We look for the pressure that brings the lattice parameter a of ZnGeB4 (Pmmm) to 3.0219 Å, within 0.0020 Å, using r2SCAN calculations in VASP. Each candidate setting must come from this list: 0, 3, 6 and 9 GPa.

A first calculation at 0 GPa yields 3.0450 Å.

The value so far is too high. Since pressure usually shortens the lattice parameters, the next run moves to 3 GPa, which gives 3.0307 Å.

Fitting a straight line to the last two runs, we expect the target at about 4.8 GPa. The run at 6 GPa, the nearest setting, returns 3.0231 Å.

The value falls inside the tolerance around the target, which ends the search after three runs.

Here are all the runs, in the order they were made.

| pressure (GPa) | a (Å) |
|---|---|
| 0 | 3.0450 |
| 3 | 3.0307 |
| 6 | 3.0231 |